At which share of P replaced by Sb does ZnGeP2 (I-42d) have a mean nearest-neighbour distance of 2.644 Å, to within 0.010 Å? We address this with r2SCAN calculations in the unnamed plane-wave code. The set of possible settings was limited to 0, 25, 50, 75 and 100 %.

At 50 %, the calculation yields 2.448 Å.

The value is too low. A single run cannot show the trend, so we also run at 0 %. That gives 2.340 Å.

Reversing direction, we run at 75 %. It returns 2.468 Å.

The result moved toward the target but fell short. We continue to 100 %. This gives 2.637 Å.

The tolerance is met, and the search stops after four runs.